# Tuning the strain normal to the plane of ScTaO4 (Pc) by biaxial strain in the (010) plane

This entry tracks a search for the biaxial strain in the (010) plane that brings the strain normal to the plane of ScTaO4 (Pc) to -1.0 %, within 0.2 %, using PBEsol calculations in GPAW. Bear in mind that we can only look at -2, -1, +1 and +2 %, since those are the settings for which runs can be done here.

The first run, at -1 %, gives 0.7 %. The value so far is too high. Since a crystal that is stretched in a plane usually gets thinner across it, the next setting to try is +1 %, which gives -0.7 %. The last step went the right way but not far enough, so the next run is at +2 %, further on. It gives -1.5 %. Neither +1 % nor +2 % gives a result within the tolerance, although these two neighbours enclose the target of -1.0 %. A straight line between their results reaches the target near +1.4 %. The best available setting is +1 %, which gives -0.7 %.